This section finds the biaxial strain in the (0001) plane at which the band gap of Li2ZnCdP2 (R3m) comes to 1.008 eV, within 0.002 eV, using calculations with PBEsol in VASP 6.6.1. Calculations are available only at -2, -1, 0, +1 and +2 %.

The first run, at 0 %, gives 0.975 eV. The value is too low, and a single run does not tell which direction to take, so a second run follows at +2 %, giving 0.857 eV. Drawing a straight line through the last two results puts the target near −0.6 %. The run is made at −1 %, the nearest available setting, and gives 1.004 eV. The value came closer but not close enough, so the search continues further, at −2 %. It gives 1.009 eV. The target is reached within the tolerance, and the search finishes here.